# Which strain along [0001] under uniaxial stress yields the wanted density for SiC (R3m)

Runs with PBE in VASP search for the strain along [0001] under uniaxial stress that brings the density of SiC (R3m) to 3.233 g/cm³, within 0.005 g/cm³. The available settings are -3.6, -2.4, -1.2 and 0 %, and nothing in between can be run.

Run one: 0 %, giving 3.172 g/cm³. The value so far is too low. Since stretching a crystal usually lowers its density, the next setting is -1.2 %. It gives 3.203 g/cm³.

The last two results, joined by a straight line, point to about -2.4 %. At -2.4 %, the closest setting, the value is 3.234 g/cm³. This lies within the tolerance. Done in three runs.